Which of the crystals of three elements has the required minimum direct gap?

Among 14 crystals of three elements, which one has a minimum direct gap equal to 3.20 eV, to within 0.10 eV? We answer this by calculating the minimum direct gap of candidates in turn, using RPBE+D3 in VASP.

The mean atomic mass of each candidate is already known and is given in the table below.

| candidate | structure | mean atomic mass (u) |
|---|---|---|
| Cd3HgTe4 | P-43m | 131.0 |
| InAlSb2 | P-4m2 | 96.3 |
| Mg3ZnO4 | Cmmm | 25.3 |
| InAlN2 | Pmn2_1 | 42.5 |
| GaAlP2 | R3m | 39.7 |
| Al2PCl | Pmn2_1 | 30.1 |
| Al4SbAs3 | P3m1 | 56.8 |
| AlInP2 | Pmn2_1 | 50.9 |
| BiIO | P4/nmm | 117.3 |
| InAlSb2 | Pmn2_1 | 96.3 |
| B2SbAs | P-4m2 | 54.6 |
| MgZn2O3 | I-4m2 | 33.8 |
| KBH4 | F-43m | 9.0 |
| Mg3ZnO4 | Pm-3m | 25.3 |

In earlier results for crystals of three elements, those with a higher mean atomic mass have mostly had a smaller minimum direct gap, so we choose candidates with this in mind.

Starting with MgZn2O3, the calculation gives 1.48 eV. Since the value is too low, we choose KBH4, with a lower mean atomic mass of 9.0 u, and obtain 6.58 eV. Too high, so a higher mean atomic mass is wanted. We take Al2PCl (30.1 u), which yields 1.83 eV. The result is below the target. The next candidate should have a lower mean atomic mass, and Mg3ZnO4 (Cmmm), at 25.3 u, gives 3.28 eV. This is the crystal we were looking for, so the search ends here.